The goal is a transverse speed of sound of 2.35 km/s, to within 0.07 km/s, among 11 crystals that contain zinc. Candidates are calculated one after another with PBEsol in the unnamed plane-wave code.

Already available for every candidate is its mean atomic mass:

| candidate | structure | mean atomic mass (u) |
|---|---|---|
| ZnHgSeS | R3m | 94.3 |
| ZnBi2O6 | Pmn2_1 | 64.4 |
| ZnCu2SiSe2S2 | C2 | 55.3 |
| TiZn2 | cubic Laves | 59.5 |
| V2Zn3Al3 | C222 | 47.4 |
| Zn6TeSeS4 | P3m1 | 60.6 |
| ZnAl4As4Se | R3m | 55.2 |
| Li2ZnSiSe2S2 | C2 | 41.2 |
| MgZnSiGeP4 | I-4 | 39.3 |
| Mg3ZnO4 | Cmmm | 25.3 |
| ZnSnTe2 | Cm | 109.8 |

In earlier results for crystals that contain zinc, mean atomic masses and transverse speeds of sound mostly move in opposite directions: a higher mean atomic mass, a lower transverse speed of sound. The selection follows this trend.

First run: TiZn2, giving 3.26 km/s. Above the target. Next is ZnHgSeS, whose mean atomic mass is higher at 94.3 u, with a result of 1.79 km/s. Below the target. Next is ZnBi2O6, whose mean atomic mass is lower at 64.4 u, with a result of 2.32 km/s. This crystal is the one sought, and the search ends here.